The question here is which biaxial strain in the (11-20) plane brings the mean nearest-neighbour distance of K3Li3AsP (R3m) to 2.7486 Å, within 0.0020 Å. We answer it with PBEsol calculations in GPAW. Only -1.5, -0.75, 0, +0.75 and +1.5 % are available as settings for the runs.

The first run, at 0 %, gives 2.7766 Å. The value so far is too high. Since stretching a crystal usually moves its atoms apart, the next setting to try is −1.5 %, which gives 2.7482 Å. That is within the tolerance, so the search ends here after two runs.